The question is which of 10 bromine-doped crystals has a substitution energy of 0.519 eV, within 0.060 eV. The substitution energy is calculated with PET-OMat-S+D3(BJ) in UPET 0.3.1, one candidate at a time. From earlier calculations we already know the distance to the site's neighbours of each candidate:

```
candidate   crystal structure                      defect  mean distance to neighbours (Å)
MoTeSe                  P-6m2  Br-doped, cell of 24 atoms                            2.611
Sb4Te3Se3                  Pm  Br-doped, cell of 40 atoms                            3.200
Ge                    diamond  Br-doped, cell of 54 atoms                            2.806
Sb2S3                    C2/m  Br-doped, cell of 30 atoms                            2.933
CaCl2                    Pnnm  Br-doped, cell of 24 atoms                            2.860
Ga4TeSe2S                P3m1  Br-doped, cell of 32 atoms                            2.696
WMoSe2S2                 P3m1  Br-doped, cell of 24 atoms                            2.586
Ga2In2Se3S               P3m1  Br-doped, cell of 32 atoms                            2.721
MgZnSe2                  R-3m  Br-doped, cell of 52 atoms                            2.857
AgI                  wurtzite  Br-doped, cell of 36 atoms                            2.721
```

Looking at earlier results for bromine-doped crystals, the ones with a larger distance to the site's neighbours mostly show a lower substitution energy, so the distance to the site's neighbours serves as a guide in the choice.

For Br-doped MgZnSe2, the first one tried, the substitution energy is -0.709 eV. The result is below the target, so I moved to a crystal with a smaller distance to the site's neighbours, namely Br-doped WMoSe2S2 (2.586 Å). That gives 0.863 eV. A straight line through the last two results puts the target at a distance to the site's neighbours of about 2.645 Å. Of the remaining candidates, Br-doped MoTeSe comes nearest (2.611 Å), and it gives 0.609 eV. That is too high, so the next candidate should have a larger distance to the site's neighbours: Br-doped Ga4TeSe2S, with 2.696 Å. It gives 0.480 eV. So this crystal is the one, found after four runs.